**Matching a target band gap among crystals of space group Cmc2_1 that contain oxygen**

Among 14 crystals of space group Cmc2_1 that contain oxygen, a crystal with a band gap of 4.48 eV, within 0.20 eV, was sought. Candidates were calculated one after another with HSE06@PBE in GPAW. The crystal structures had been relaxed beforehand with PBEsol.

The table below gave the known mean atomic mass of each candidate.

```
candidate  mean atomic mass (u)
Na2GeO3                   27.77
Li2GeO3                   22.42
Si2P2O                    26.82
MgGeO2                    32.23
Ba2Nb2O7                  52.04
NbAlO4                    30.65
Si2As2O                   44.40
Na2SiO3                   20.34
Si2N2O                    20.04
LaTaO4                    63.98
GePbO2                    77.96
ZrSiO4                    30.55
ZnGeO2                    42.50
Cs2PbO3                   86.84
```

The choice of candidates followed earlier results for crystals of space group Cmc2_1 that contain oxygen, in which a higher mean atomic mass mostly came with a smaller band gap.

1. The first candidate, GePbO2, gave a band gap of 2.31 eV.
2. A result that low called for a lower mean atomic mass. The next candidate, Ba2Nb2O7, with a mean atomic mass of 52.04 u, gave 4.52 eV.

The result matched the target of 4.48 eV within the tolerance, so this crystal was the one sought.